**A target shear modulus among crystals that contain tin**

Using CP2K 2026.2 with LDA, shear modulus is calculated candidate by candidate to find which of 11 crystals that contain tin reaches 26.86 GPa within 1.00 GPa.

The table below lists the formation energy of each candidate, known from earlier calculations.

```json
[
  {"candidate": "Ge2SnSe3", "structure": "P3m1", "formation energy (eV/atom)": -0.2691},
  {"candidate": "Si7Sn3", "structure": "R3m", "formation energy (eV/atom)": 0.1384},
  {"candidate": "La3Sn", "structure": "Cu3Au type", "formation energy (eV/atom)": -0.5120},
  {"candidate": "Si4GeSn3", "structure": "P2", "formation energy (eV/atom)": 0.1250},
  {"candidate": "SnC", "structure": "rock salt", "formation energy (eV/atom)": 1.4406},
  {"candidate": "Si3Sn5", "structure": "P-43m", "formation energy (eV/atom)": 0.1285},
  {"candidate": "Si5Sn", "structure": "I-4m2", "formation energy (eV/atom)": 0.0881},
  {"candidate": "Si7Sn", "structure": "Pmm2", "formation energy (eV/atom)": 0.0599},
  {"candidate": "Ge2Sn", "structure": "P3m1", "formation energy (eV/atom)": 0.0570},
  {"candidate": "GeSn2Se4", "structure": "C2/m", "formation energy (eV/atom)": -0.2637},
  {"candidate": "SnPb3Te3Se", "structure": "P4/mmm", "formation energy (eV/atom)": -0.3588}
]
```

Earlier results for crystals that contain tin indicate that those with a higher formation energy mostly have a higher shear modulus, which is used to guide the search.

First in line is Ge2SnSe3, with a shear modulus of 32.54 GPa. Since the value is too high, SnPb3Te3Se is tried next, having a lower formation energy of -0.3588 eV/atom. It yields 31.50 GPa. A lower formation energy is needed, and La3Sn (-0.5120 eV/atom) is calculated next, returning 26.33 GPa. The result matches the target of 26.86 GPa, so this crystal is the one sought.